A search was made for the pressure that brought the density of MgF2 (rutile) to 3.466 g/cm³, within 0.010 g/cm³, using calculations with r2SCAN in VASP 6.6.1. The calculations were restricted to 0, 2.5, 5 and 10 GPa, and no other settings were available.

A first calculation was carried out at 0 GPa and gave 3.215 g/cm³. The current value was too low, and because pressure raises the density, the search turned to the side this implied. At 5 GPa the result was 3.351 g/cm³. The last two results, joined by a straight line, pointed to roughly 9.2 GPa. Since 10 GPa was the nearest available setting, the run was made there, giving 3.472 g/cm³. This value satisfied the tolerance set for the target, and the search finished after three runs in total.